For CuPd3 (Cmmm), we need the biaxial strain in the (001) plane at which its strain normal to the plane comes to 0.67 % within 0.20 %. We find it with PBE runs in VASP. Runs can only be done at -1.6, -0.8, +0.8 and +1.6 %.

First, at +1.6 %: -1.29 %. Next comes -0.8 %, chosen because a crystal that is stretched in a plane usually gets thinner across it and the value so far is too low. This run gives 0.80 %. This lies within the tolerance of the target, so the search ends after two runs. An interpolation between runs gives about -0.651 % for exactly 0.67 %.